This exercise finds the biaxial strain in the (100) plane giving SrCaRu2O6 (I-42m) a mean nearest-neighbour distance of 2.120 Å, within 0.002 Å. All runs are MACE-MPA-0 calculations in MACE. The choice of settings is limited to -1.5, 0, +1.5 and +3 %.

We start at 0 % and obtain 2.098 Å. The value so far is too low. Since stretching a crystal usually moves its atoms apart, the next run uses +3 %. It gives 2.119 Å. The deviation from the target of 2.120 Å is within the tolerance, so no further runs are needed.